Finding the strain along [0001] under uniaxial stress that gives Cr3Mo3Si2 (R32) a chosen mean nearest-neighbour distance

We want to know at which strain along [0001] under uniaxial stress the mean nearest-neighbour distance of Cr3Mo3Si2 (R32) comes to 2.433 Å, allowing a deviation of 0.002 Å. Calculations with PBE in CP2K give the answer. The set of allowed settings is limited to -3, -1.5, 0, +1.5 and +3 %.

At 0 %, the first run gives a value of 2.422 Å. To correct a value that is too low, we use the fact that stretching a crystal usually moves its atoms apart. This leads to +3 %, and the run gives 2.436 Å.

The target is bracketed by the runs at 0 % and +3 %. A run at +1.5 %, in between, gives 2.432 Å. That is close enough to 2.433 Å, and no further runs are needed. Between the runs, an interpolation gives about +1.87 % as the point where the value equals 2.433 Å exactly.

The following table shows each of the runs described above, in chronological order.

| strain (%) | mean nearest-neighbour distance (Å) |
|---|---|
| 0 | 2.422 |
| 3 | 2.436 |
| 1.5 | 2.432 |